We want to know at which thickness of a film with (11-20) faces the minimum direct gap of Zn4SeS3 (P3m1) comes to 4.2 eV, allowing 0.1 eV either way. HSE06@PBE calculations in GPAW will tell us. For the geometry, we used structures that had already been relaxed with LDA. The settings you can choose from are 3.8, 5.7, 7.6 and 9.5 Å, and nothing in between can be run.

We start at 7.6 Å and get 3.7 eV. Too low so far. Since one run says nothing about the direction, we add a run at 3.8 Å. It gives 4.2 eV. This lies within the tolerance of the target, so no further runs are needed.